# Volume per atom of Co7Pd6Pt (P4/mmm) as a function of pressure

The pressure is varied until the calculated volume per atom of Co7Pd6Pt (P4/mmm) comes within 0.050 Å³ of 13.420 Å³. All runs use MACE-MPA-0 in MACE. The setting can take only the values 0, 4, 8, 12 and 16 GPa, and no others are available for calculation.

Starting at 16 GPa, the calculation gives 12.499 Å³. At this stage the result was too low. It is known that pressure lowers the volume per atom. Accordingly, the search moved to 12 GPa, where the calculated value was 12.697 Å³. The straight line through the two most recent points crosses the target at about −2.6 GPa. A run at 0 GPa, the nearest available setting, gives 13.431 Å³. This result lies within the tolerance, and the search ended.